## Candidates among films that contain phosphorus for a required work function

A work function of 4.854 eV, within 0.030 eV, was sought among 12 films that contain phosphorus by calculating one candidate at a time with r2SCAN in the unnamed code.

Earlier calculations have provided the mean nearest-neighbour distance for each candidate. These values are given below.

| candidate | crystal structure | film | mean nearest-neighbour distance (Å) |
|---|---|---|---|
| WP(001) | Pnma | 12.5 Å | 2.4496 |
| Sc2BiP(11-20) | P6_3/mmc | 7.6 Å | 2.6607 |
| Ti10Ta5Bi3P2(110) | – | 12 Å, P at the surface | 2.7689 |
| Nb4As3P(010) | Cm | 5.1 Å | 2.5017 |
| Pd3P(010) | Pnma | 3.7 Å | 2.2965 |
| HfP(11-20) | P6_3/mmc | 3.6 Å | 2.5191 |
| MgCu4P2(001) | – | 9 Å, Mg at the surface | 2.3084 |
| CdGeAsP(11-20) | R3m | 6.1 Å | 2.4103 |
| In2SbP(11-20) | – | 8 Å, P at the surface | 2.7097 |
| AlIn2SbP2(100) | I4mm | 7.4 Å | 2.4983 |
| MoP(10-10) | NiAs type | 14.0 Å | 2.4029 |
| WP2(010) | C2/m | 4.7 Å | 2.3906 |

The selection was guided by earlier results for films that contain phosphorus, in which a larger mean nearest-neighbour distance is mostly accompanied by a smaller work function. For Nb4As3P(010), the first candidate, the calculation gave 4.477 eV. This result is too low, so a candidate with a smaller mean nearest-neighbour distance was taken next: MgCu4P2(001), with a mean nearest-neighbour distance of 2.3084 Å. It gave 4.896 eV. The target having been exceeded, WP2(010) was chosen for its larger mean nearest-neighbour distance of 2.3906 Å. Its calculation gave 4.984 eV. Contrary to expectation, the result for WP2(010) lies further from the target, so the mean nearest-neighbour distance alone is not decisive. Further candidates were then calculated. A crystal with a larger mean nearest-neighbour distance was needed after this high value, and WP(001), at 2.4496 Å, was calculated, giving 4.882 eV. This crystal was therefore identified as the one sought, after four runs.